This search looks for a crystal with a formation energy of -0.51 eV/atom, within 0.01 eV/atom, among 12 crystals that contain gallium. Each candidate in turn gets an r2SCAN calculation in VASP.

Below, each candidate appears with its known mean atomic mass.

<table>
<tr><th>candidate</th><th>structure</th><th>mean atomic mass (u)</th></tr>
<tr><td>Al2GaIn5Sb5P3</td><td>Pm</td><td>87.47</td></tr>
<tr><td>AlGaIn2P4</td><td>P-42m</td><td>56.28</td></tr>
<tr><td>Al3Ga4As7</td><td>Cm</td><td>63.16</td></tr>
<tr><td>Ga4NiIr3</td><td>Im-3m</td><td>114.28</td></tr>
<tr><td>Ga3InAsP3</td><td>Amm2</td><td>61.48</td></tr>
<tr><td>KGaSiO4</td><td>P6_3</td><td>28.70</td></tr>
<tr><td>Ga6AsP5</td><td>Cm</td><td>54.01</td></tr>
<tr><td>GaSb2AsP2</td><td>Imm2</td><td>75.02</td></tr>
<tr><td>Al3Ga3AsP5</td><td>P3m1</td><td>43.33</td></tr>
<tr><td>HfGa2</td><td>P6/mmm</td><td>105.98</td></tr>
<tr><td>BaGa5</td><td>P6/mmm</td><td>80.99</td></tr>
<tr><td>GaCu2AgSe4</td><td>I-42m</td><td>77.57</td></tr>
</table>

For crystals that contain gallium, earlier results indicate that the mean atomic mass and the formation energy mostly rise together. The search therefore picks candidates by their mean atomic mass. A calculation on Al3Ga3AsP5 opens the search and returns -0.60 eV/atom. The result lies below the target. We move to a higher mean atomic mass and take AlGaIn2P4 (56.28 u), which yields -0.48 eV/atom. The last two results suggest, by a linear estimate, a mean atomic mass of about 53.04 u, so the next candidate is Ga6AsP5 (54.01 u). Its result is -0.51 eV/atom. The search therefore ends with this crystal as the one sought.